Picking a crystal by its band gap from sheets that contain iodine

Among 8 sheets that contain iodine, we want one whose band gap comes to 1.1 eV, within 0.1 eV. The calculations use LDA in SIESTA, one candidate at a time. Earlier calculations give us the mean nearest-neighbour distance of every candidate, listed here:

| candidate | form | mean nearest-neighbour distance (Å) |
|---|---|---|
| MgIBr | 3 layers | 2.7531 |
| WIN | single layer | 2.3009 |
| CuI | single layer | 2.5848 |
| CrPI | parallel, P over Cr | 2.4647 |
| YCI | 2 layers | 2.2341 |
| CdI2 | turned 180°, I over a deeper I | 2.9548 |
| ZrIN | 2 layers | 2.3927 |
| PbI2 | parallel, I over I | 3.1897 |

To choose well, we use what earlier results show for sheets that contain iodine, namely that a larger mean nearest-neighbour distance mostly comes with a larger band gap.

Our first candidate, YCI, gives 0.0 eV.

We are below the target, which points to a larger mean nearest-neighbour distance. The next candidate is CuI, with a mean nearest-neighbour distance of 2.5848 Å, and it gives 2.5 eV.

The linear estimate from the last two results is a mean nearest-neighbour distance of about 2.3884 Å. Among those left, ZrIN is nearest at 2.3927 Å, and its result is 1.1 eV.

That is the crystal we wanted. The search ends here.